**Search over biaxial strain in the (001) plane for a target volume per atom in Pd (fcc)**

For Pd (fcc), we look for the biaxial strain in the (001) plane that gives a volume per atom of 15.073 Å³ within 0.010 Å³, using PBE calculations in VASP. Runs are possible only at -3, -2, -1 and 0 %, and the search therefore stays within this set.

Starting at 0 %, we find 15.305 Å³. So far the value is too high. We know that stretching a crystal usually gives it more volume. The next run therefore uses −1 % and returns 15.230 Å³.

From a linear estimate through the last two points, the target lies at about −3.1 %. At the nearest setting, −3 %, we find 15.068 Å³. This lies within the tolerance, and the search ends after three runs.